## Mean nearest-neighbour distance among crystals of three elements

Among 10 crystals of three elements, the target is a mean nearest-neighbour distance of 2.4548 Å to within 0.0400 Å. Calculations use LDA in CP2K and treat one candidate at a time. The following table gives the known mean atomic mass of every candidate.

```
candidate          mean atomic mass (u)
Al2BP3 (P3m1)                      26.3
ZnCdO2 (Cmmm)                      52.4
Zn2PBr (P-6m2)                     60.4
In2AgSn2 (I4/mmm)                 115.0
Ga3Sb2N5 (R3m)                     52.3
ScIn3N4 (P-43m)                    55.7
Si5GeSn2 (Amm2)                    56.3
SnPb3Se4 (Pm-3m)                  132.0
CdSiN2 (Pna2_1)                    42.1
Ca6As3P (R-3m)                     49.6
```

Earlier results show a trend for crystals of three elements. Those whose mean atomic mass is higher mostly have a larger mean nearest-neighbour distance, and this guides the selection. The search begins with CdSiN2, which gives 1.8586 Å. Below target, so the search moves to Zn2PBr, with a higher mean atomic mass (60.4 u), and obtains 2.4643 Å. This crystal fits the requirement within the tolerance, which completes the search after two runs.